For CrCuS2 (R-3m), the strain along [0001] under uniaxial stress was sought at which the mean nearest-neighbour distance equalled 2.2079 Å to within 0.0020 Å. All runs used MACE-MPA-0 in MACE 0.3.16. Runs were possible only at -3, -2, -1 and 0 %.

The search started at 0 %, which gave 2.2197 Å. Because stretching a crystal usually moves its atoms apart, and because the value so far was too high, the search continued with −1 %. This run gave 2.2076 Å. This satisfied the target value, 2.2079 Å, within the tolerance. The search was stopped after two runs.